Among 12 crystals of three elements, the aim is a maximum zone-centre phonon frequency without LO shift of 936 cm⁻¹ (tolerance 20 cm⁻¹). Candidates are calculated one by one using PET-OMat-S+D3(BJ) in UPET. The candidates and their volume per atom, as obtained in earlier calculations, are:

```
candidate  structure  volume per atom (Å³)
HgPbSe2         P3m1                  31.9
MgMnTe2       Pmn2_1                  31.8
Al4As3P        P-43m                  22.1
W2TeSe3         Imm2                  21.3
GaBP2            R3m                  15.6
TaNbP2            C2                  15.5
Cd2HgCl6        C2/m                  25.5
Sc5GaN6        P-6m2                  13.0
Al6GaAs7       I-4m2                  22.8
Si7SnC8           Cm                  10.9
Zn4TeSe3       P-43m                  24.0
ScAgI4          P2/m                  33.8
```

Prior data on crystals of three elements link a larger volume per atom with a lower maximum zone-centre phonon frequency without LO shift in most cases. This relation directs the search.

We start with TaNbP2, which gives 422 cm⁻¹. The value is too low. Next comes Si7SnC8, with a smaller volume per atom of 10.9 Å³, giving 929 cm⁻¹. With the target of 936 cm⁻¹ met, this crystal is the one sought, found after two runs.